# Search among crystals of space group P4/mmm that contain oxygen for a specified maximum zone-centre phonon frequency without LO shift

We sought, among 11 crystals of space group P4/mmm that contain oxygen, a crystal with a maximum zone-centre phonon frequency without LO shift of 783.0 cm⁻¹, within 5.0 cm⁻¹. The maximum zone-centre phonon frequency without LO shift was calculated for one candidate at a time with SevenNet-0+D3(BJ) in SevenNet 0.13.0. Earlier calculations provide the volume per atom for every candidate. These values are collected in the following table.

| candidate | volume per atom (Å³) |
|---|---|
| Ba3Zr2HfO9 | 14.97 |
| SrCaHf2O6 | 13.80 |
| BaSc2ZrO6 | 12.99 |
| Ba3HfSn2O9 | 14.48 |
| HfTiPb2O6 | 13.21 |
| Sr2TaInO6 | 13.88 |
| BaSrHf2O6 | 14.29 |
| Sc2ZrPbO6 | 12.74 |
| SrSc2ZrO6 | 12.69 |
| ScTaPb2O6 | 13.55 |
| Ba2TiPbO6 | 14.43 |

The choice of the next candidate draws on earlier results for crystals of space group P4/mmm that contain oxygen, in which a larger volume per atom was mostly accompanied by a lower maximum zone-centre phonon frequency without LO shift.

Starting with SrCaHf2O6, the calculated maximum zone-centre phonon frequency without LO shift is 817.9 cm⁻¹. Being above the target, this result points to a larger volume per atom. Ba2TiPbO6, with 14.43 Å³, was therefore calculated next and gives 666.2 cm⁻¹. A straight line through the last two results puts the target at a volume per atom of about 13.94 Å³. Of the remaining candidates, Sr2TaInO6 comes closest (13.88 Å³), and it gives 798.3 cm⁻¹. As the result exceeds the target, we turned to BaSrHf2O6, whose volume per atom is larger (14.29 Å³). The calculated value is 767.0 cm⁻¹. After four runs, the search was stopped without a match. On the basis of the results obtained and the rule used to guide the search, the crystal sought should have a volume per atom between 13.88 Å³ and 14.29 Å³, but none of the untried candidates falls within this range. The closest value found was that of Sr2TaInO6, at 798.3 cm⁻¹.